At which biaxial strain in the (0001) plane does the mean nearest-neighbour distance of LiNbO3 (R-3) reach 1.975 Å, within 0.002 Å? We answer this with PBE calculations in SIESTA 5.4.2. Calculations are available only at -2.4, -1.2, 0, +1.2 and +2.4 %.

The run at +1.2 % returns 1.965 Å.

The value is too low. Since stretching a crystal usually moves its atoms apart, the next setting is +2.4 %, which gives 1.976 Å.

With this result within tolerance, the search for 1.975 Å ends.